Which biaxial strain in the (001) plane gives Pd (fcc) the wanted Fermi velocity

For Pd (fcc), the biaxial strain in the (001) plane is varied until the Fermi velocity reaches 3.149 ×10⁵ m/s, within 0.008 ×10⁵ m/s. Each value comes from LDA in GPAW 26.7.0. Runs are only possible at the settings -3, -2, -1 and 0 %.

At 0 %, the calculation gives 3.068 ×10⁵ m/s.
Since the first run already sat at the end of the range and fell short of the target, only settings on one side are left. Next is -2 %: 3.144 ×10⁵ m/s.
This matches the target of 3.149 ×10⁵ m/s within tolerance. The search stops after two runs.